Volume per atom of Mo2SeS3 (P2_1/m) as a function of strain along [010] under uniaxial stress, and where it meets the target

The task was to find, by calculation with PBE+D3(BJ) in GPAW, the strain along [010] under uniaxial stress at which Mo2SeS3 (P2_1/m) has a volume per atom of 18.02 Å³ within 0.01 Å³. I should say that runs are possible at 0, +0.5, +1 and +1.5 % and at nothing in between.

At 0 %, the first calculation gave 17.91 Å³. The value so far is too low. Since stretching a crystal usually gives it more volume, the next setting belongs on the side that corrects this, so I tried +1 %, which gives 18.02 Å³. With 18.02 Å³ at +1 %, the target is met. In all, this took two runs.